Search among hafnium vacancies for a given defect formation energy

Calculations with PBE in Quantum ESPRESSO were made for one candidate after another, to find among 11 hafnium vacancies one with a defect formation energy of 15.9 eV within 0.6 eV.

Earlier calculations had already given the outward shift of the neighbours of every candidate. These values were as follows.

```
candidate   crystal structure                                      defect  mean outward shift of neighbours (Å)
HfN                 rock salt                Hf vacancy, cell of 31 atoms                                   0.1
HfTi3N4                  R-3m                Hf vacancy, cell of 31 atoms                                   0.1
HfTiCN                    R3m                Hf vacancy, cell of 27 atoms                                   0.1
Zr4Hf3Sn                 Pmm2  Hf vacancy (site 3 of 3), cell of 31 atoms                                   0.0
HfO2                 P4_2/nmc                Hf vacancy, cell of 23 atoms                                   0.1
BaHf2PbO6                Pmm2                Hf vacancy, cell of 29 atoms                                   0.1
ZrHf2TiO8               P-42m                Hf vacancy, cell of 23 atoms                                   0.3
Hf5SiN8                 F-43m  Hf vacancy (4-fold site), cell of 27 atoms                                   0.1
ZrHfC2                   R-3m                Hf vacancy, cell of 27 atoms                                   0.1
SrHfRu2Si2               P4mm                Hf vacancy, cell of 23 atoms                                   0.0
Hf4C3N                  Pm-3m  Hf vacancy (next to 6 C), cell of 31 atoms                                   0.1
```

Earlier results for hafnium vacancies had shown that those with a larger outward shift of the neighbours mostly had a higher defect formation energy. This guided the choice of candidates. The search started with the Hf vacancy in SrHfRu2Si2, for which the result was 1.4 eV. This was too low, so a crystal with a larger outward shift of the neighbours came next: the Hf vacancy in HfN, with 0.1 Å. It gave -1.7 eV. With the Hf vacancy in HfN, the result went the wrong way despite the rule of thumb, which showed that the outward shift of the neighbours alone did not settle the matter. The search was continued. A result that low called for a larger outward shift of the neighbours. The next candidate, the Hf vacancy in ZrHf2TiO8, with an outward shift of the neighbours of 0.3 Å, gave 16.2 eV. The result matched the target of 15.9 eV within the tolerance, so this crystal was the one sought.